To find which of 12 crystals of four elements has a formation energy of −1.119 eV/atom, within 0.100 eV/atom, we run PBEsol calculations in VASP on one candidate at a time. For guidance we use the mean atomic mass, which is known for all candidates:

| candidate | structure | mean atomic mass (u) |
|---|---|---|
| Zn4TeSeS2 | P-42m | 66.5 |
| Sr3Fe2Br2O5 | I4/mmm | 51.2 |
| Ti2Ta3Sn2C3 | P3m1 | 91.2 |
| LuHfNO2 | Pmma | 79.9 |
| InSb3Se2O4 | Amm2 | 70.2 |
| Mn2CuSbSe4 | Cm | 76.4 |
| Ba3SrRu2O9 | P-3m1 | 56.4 |
| SrTiPb2O6 | P4mm | 64.6 |
| Sr2IrSnO6 | P4/mmm | 58.2 |
| Cs3SnPb2I9 | P-3m1 | 138.3 |
| ZrNiPt2Ge4 | Pm | 103.8 |
| RuWCN | P-6m2 | 77.7 |

Earlier results for crystals of four elements show that those with a higher mean atomic mass mostly have a higher formation energy. We use this to guide the choice. We start with Sr2IrSnO6. Its formation energy comes out as −1.941 eV/atom. Since the value is too low, the next candidate has a higher mean atomic mass: RuWCN with 77.7 u, giving 0.242 eV/atom. The last two results give a linear estimate of about 65.5 u for the mean atomic mass. Of the remaining crystals, SrTiPb2O6, at 64.6 u, is nearest, and it gives −2.087 eV/atom. From the last two results, a linear estimate gives a mean atomic mass of about 70.0 u. We take InSb3Se2O4, the nearest remaining crystal at 70.2 u, and get −1.030 eV/atom. This crystal meets the target within the tolerance, and the search ends after four runs.